Here's the question: at which share of Cd replaced by Zn does the mean nearest-neighbour distance of Cd4Te2SeS (Cm) reach 2.65 Å, to within 0.01 Å? We answer it with PBEsol calculations in VASP. Before guessing, remember that the setting can only be 0, 12.5, 50, 87.5 and 100 %, because those are the runs we are able to do.

At 100 %, the first calculation comes out at 2.46 Å.

Because the first run used an extreme setting and undershot, every remaining candidate lies on the same side. Next up is 50 %, and it comes out at 2.53 Å.

We moved toward the target but fell short. Continuing in the same direction to 0 % gives 2.65 Å.

That is within the tolerance, so we stop.